**Screening of crystals that contain barium for a chosen density of states near the Fermi level**

Which of 10 crystals that contain barium has a density of states near the Fermi level of 0.576 states/eV per atom, within 0.020 states/eV per atom? To answer this, the density of states near the Fermi level was calculated for one candidate at a time with r2SCAN in the unnamed plane-wave code. For every crystal, the structure entering these calculations had first been relaxed with PBEsol.

The mean atomic mass is already known for every candidate and is listed below.

```
candidate         structure  mean atomic mass (u)
BaRuO3     cubic perovskite                  57.3
Ba2VFeO6               Pmm2                  47.7
BaPd2As2             I4/mmm                 100.0
BaAlGe               I4_1md                  79.0
Ba2MnFeO6            P4/mmm                  48.1
BaTiGa4              P6/mmm                  77.3
BaSrCa8                P4/m                  54.6
Ba2MgCrO6            P4/mmm                  44.7
BaNb3O6                 R3m                  51.2
BaCaRu2O6            P4/mmm                  47.6
```

Earlier results for crystals that contain barium show that those with a higher mean atomic mass mostly have a higher density of states near the Fermi level. This trend guided the choice of candidates. To begin, BaTiGa4 is taken, giving a density of states near the Fermi level of 0.432 states/eV per atom. Below target. Next is BaAlGe, chosen for its higher mean atomic mass (79.0 u), with the result 0.581 states/eV per atom. This matches 0.576 states/eV per atom within the tolerance, and the search ends with this crystal.